This exercise finds the pressure giving MgF2 (fluorite) a mean nearest-neighbour distance of 2.10 Å, within 0.01 Å. All runs are PBEsol calculations in ABINIT. The calculations can be set up for the following settings and no others: 0, 4, 8 and 16 GPa.

At 0 GPa, the first calculation yields 2.14 Å. So far the result is too high. We know that pressure usually brings the atoms closer together. This points to 4 GPa as the next setting, which gives 2.12 Å. The linear estimate from the last two runs is about 8.0 GPa. We use the closest setting, 8 GPa, and get 2.10 Å. The value is close enough to the target, so the search ends after three runs.

For reference, the runs described so far appear below in the order they were made.

```
pressure (GPa)  mean nearest-neighbour distance (Å)
0                                              2.14
4                                              2.12
8                                              2.10
```